Looking through crystals that contain silicon for a wanted effective electron mass

Which of 14 crystals that contain silicon has an effective electron mass of 1.406 mₑ, within 0.050 mₑ? The effective electron mass is calculated with AM05 in SIESTA 5.4.2, one candidate at a time. The candidates and their band gaps, known from earlier runs:

| candidate | structure | band gap (eV) |
|---|---|---|
| Cu4SiGeS6 | P1 | 0.5 |
| HfSiGe2O8 | P3m1 | 2.9 |
| Hf2SiGe3N8 | Pm | 1.9 |
| VCoSi | half-Heusler | 0.5 |
| ZrSiGe2O8 | P3m1 | 2.8 |
| Si2SnO6 | C2 | 3.2 |
| ZrHfSiGeO8 | I-4 | 4.1 |
| SnSiO4 | Cmmm | 1.6 |
| ZnSiN2 | P3m1 | 0.8 |
| Cd4SiGeO8 | P3m1 | 1.0 |
| ZrSi3O8 | Fmm2 | 5.3 |
| SiO2 | rutile | 5.2 |
| Ag4SiGeS6 | P1 | 0.7 |
| Cd2SiSnO6 | R3 | 0.7 |

Earlier results for crystals that contain silicon show that those with a larger band gap mostly have a larger effective electron mass. Used this to choose the next candidate.

Started with ZnSiN2. Its effective electron mass comes out at 0.247 mₑ. That is below the target. Moved to a larger band gap with ZrSi3O8, at 5.3 eV. Result: 1.371 mₑ. Match found: this is the crystal that was looked for. Search closed.